### Picking a crystal by its mean nearest-neighbour distance from crystals that contain lead

The goal is a mean nearest-neighbour distance of 2.251 Å, to within 0.050 Å, among 14 crystals that contain lead. Candidates are calculated one after another with MACE-MPA-0 in MACE 0.3.16.

Already available for every candidate is its mean atomic mass:

```
candidate	structure	mean atomic mass (u)
Ba4Hf5PbO15	P4/mmm	75.56
HgPb2B2O6	R-3m	66.60
CsSnPbBr5	Fmmm	107.29
Sc2CdPbO6	P-6m2	50.55
MgNb2Pb3O9	P-3m1	65.05
Pb2TeS5	C2/c	87.79
Pb2Sb2Te3S2	Cm	122.76
CaHf2PbO6	I-42m	70.03
Sn3PbO8	Cmmm	57.61
SnPb2Se3	I4/mmm	128.34
Ge3Sn7Pb2	P3m1	121.94
BaTi2PbO6	Pmm2	53.63
ZrSiPb2O6	Amm2	62.97
AgPbBO4	I-4	55.70
```

Earlier results for crystals that contain lead show that those with a higher mean atomic mass mostly have a larger mean nearest-neighbour distance. This guides the choice of candidates.

Sn3PbO8 comes first and gives 2.099 Å. Since that is too low, HgPb2B2O6, with a higher mean atomic mass of 66.60 u, is next. Result: 1.729 Å. HgPb2B2O6 gives a result further from the target than its mean atomic mass would suggest. The mean atomic mass is not all that counts, and the search goes on. Since that is too low, CsSnPbBr5, with a higher mean atomic mass of 107.29 u, is next. Result: 2.994 Å. A straight line through the last two results gives a target mean atomic mass of about 83.39 u. Pb2TeS5, at 87.79 u, is the closest one left and yields 2.574 Å. A straight line through the last two results puts the target at a mean atomic mass of about 72.79 u. Nearest among the rest is CaHf2PbO6 (70.03 u), which gives 2.184 Å. The linear estimate is a mean atomic mass of about 73.08 u. Of the remaining candidates, Ba4Hf5PbO15 comes closest with 75.56 u, and it gives 2.268 Å. It meets the target 2.251 Å, and the search ends with this crystal.